For WMoSe4 (single layer), the strain along a shortest lattice vector under uniaxial stress is adjusted until the band gap comes to 2.02 eV, within 0.01 eV. The band gap is calculated with GLLB-SC in GPAW. Before these calculations, all structures had been relaxed with PBEsol. Runs are available only at 0, +0.8, +1.6 and +2.4 %.

The first run, at 0 %, gives 2.15 eV.
The starting setting was the most extreme one available. Its value exceeded the target. Settings on the far side do not exist, so the search moved the other way. With +1.6 %, the value is 2.07 eV.
A straight line through the last two runs reaches the target at about +2.60 %. The nearest available setting is +2.4 %. It gives 2.02 eV.
The target of 2.02 eV is reached within the tolerance. The search ends here after three runs.